The aim is a minimum direct gap of 2.953 eV (tolerance 0.010 eV) for YAl4GaN6 (Cm), to be reached by varying the biaxial strain in the (001) plane. Calculations use PBE in Quantum ESPRESSO. Calculations are available only at -0.5, 0, +0.5 and +1 %.

At +0.5 %, the initial calculation yields 2.833 eV. The value is too low. To learn which way to move, a second run at +1 % is made, giving 2.761 eV. Linear estimation from the two latest runs gives about -0.33 %. The nearest available setting is -0.5 %, which returns 2.958 eV. The result is close enough to the target of 2.953 eV, so no further runs are needed.